### Candidates among crystals of space group I-42m with a prescribed band gap

To find a crystal with a band gap of 6.01 eV (tolerance 0.20 eV) among 11 crystals of space group I-42m, we calculated candidates individually with PBE+D3(BJ) in VASP. As a starting point, the following table gives the volume per atom of each candidate from earlier calculations.

```
candidate,volume per atom (Å³)
MgBe3O4,7.944
Be3HgO4,9.043
CuIO4,14.151
Li2AlGaI8,33.675
ZnBe3O4,7.985
Cu2WS4,20.397
AlPO4,12.194
Be3CdO4,8.789
ZnCdHg2I8,39.094
Al3InP4,21.394
ZnGa2S4,20.342
```

The choice of the next candidate was based on earlier results for crystals of space group I-42m, in which a larger volume per atom mostly accompanies a smaller band gap. Starting with CuIO4, we obtain a band gap of 0.00 eV. With the value below the target, we turned to MgBe3O4, whose volume per atom is smaller at 7.944 Å³, giving 5.88 eV. Accordingly, this is the crystal being sought, found after two runs.